## Searching crystals that contain silicon for a given effective electron mass

Task: among 13 crystals that contain silicon, find one with an effective electron mass of 0.38 mₑ, within 0.02 mₑ. The effective electron mass is calculated one candidate at a time with r2SCAN in the unnamed plane-wave code. For each candidate, earlier calculations have already given the band gap:

| candidate | structure | band gap (eV) |
|---|---|---|
| Si4GeSnO12 | C222 | 4.34 |
| Si4GeSn | P3m1 | 0.34 |
| AlAgSiTe3Se | P1 | 1.73 |
| SiS2 | I-42d | 3.53 |
| Al2SiGeO7 | Cm | 4.55 |
| SnSiO4 | C2/m | 3.37 |
| VCoSi | half-Heusler | 0.81 |
| Si4Ge5Sn | I-4m2 | 0.44 |
| Si6Ge5Sn | P31m | 0.49 |
| MgZnSiS4 | Imma | 0.74 |
| K2SiF6 | Fm-3m | 8.60 |
| SiC3O8 | C2 | 7.52 |
| Si11Ge | R3 | 0.60 |

Among crystals that contain silicon, those with a larger band gap mostly have a larger effective electron mass, according to earlier results. The choice follows that.

First up: Si4GeSnO12. Result: 0.80 mₑ. The last result is above the target, so the search moves to a smaller band gap. SnSiO4, with 3.37 eV, gives 0.55 mₑ. Above target, so AlAgSiTe3Se is chosen for its smaller band gap of 1.73 eV. It yields 0.55 mₑ. To bring the value down, the next candidate has a smaller band gap: VCoSi (0.81 eV). It returns 0.39 mₑ. The search ends here, after four runs. This crystal is the one sought.